## A target maximum atomic spin moment among films that contain tungsten

Which of these 13 films that contain tungsten reaches a maximum atomic spin moment of 2.958 μB, within 0.100 μB? We find out by running PBEsol in the unnamed plane-wave code on one candidate after another. From earlier calculations we already know the density of states near the Fermi level of each candidate:

```
candidate,crystal structure,film,DOS within 0.2 eV of the Fermi level (states/eV per atom)
MnCo2Ni2Pt2W(110),–,"8 Å, W at the surface",1.2
MnW(010),Cmm2,6.4 Å,1.2
Zr3VW2C6(11-20),–,"9 Å, V at the surface",0.4
VWMo3C5(010),–,"14 Å, V at the surface",0.4
CrW2MoN4(010),Cm,5.7 Å,0.5
VWO4(100),Cmmm,13.2 Å,0.4
Zr3TiW2C6(11-20),–,"9 Å, Ti at the surface",0.4
Mn2Ni5W3(110),–,"9 Å, Mn at the surface",1.0
CoW(11-20),WC type,5.4 Å,1.1
CuWO4(001),P2/c,7.5 Å,0.2
MnGa2Ni4W(100),–,"8 Å, W at the surface",0.9
MnCo2WP2(100),Pmn2_1,5.3 Å,1.0
Nb2VWO8(010),Cmm2,10.2 Å,0.4
```

Earlier results give a guide for films that contain tungsten: when the density of states near the Fermi level is higher, the maximum atomic spin moment is mostly larger as well.

We begin with CuWO4(001), which gives 0.557 μB. The value is too low. Going to a higher density of states near the Fermi level, the next candidate is MnCo2WP2(100) at 1.0 states/eV per atom, giving 2.916 μB. That matches 2.958 μB within the tolerance, so this crystal is our answer.